For PtSnS4 (P3m1), we look for the biaxial strain in the (0001) plane that gives a band gap of 0.686 eV, to within 0.009 eV. Each run is a WC calculation in FLEUR. Before these calculations, the structures were relaxed with a different method, PBE+D3(BJ). We can carry out runs at -0.8, 0, +0.8 and +1.6 % and at no other settings.

At 0 %, the starting point, the result is 0.621 eV. We are below the target, and one run cannot show the way. A second run, at +1.6 %, gives 0.502 eV.

By a straight-line estimate from the two latest runs, we need about -0.87 %. The closest setting is -0.8 %, which gives 0.688 eV. This is within the tolerance, and the search ends here after three runs.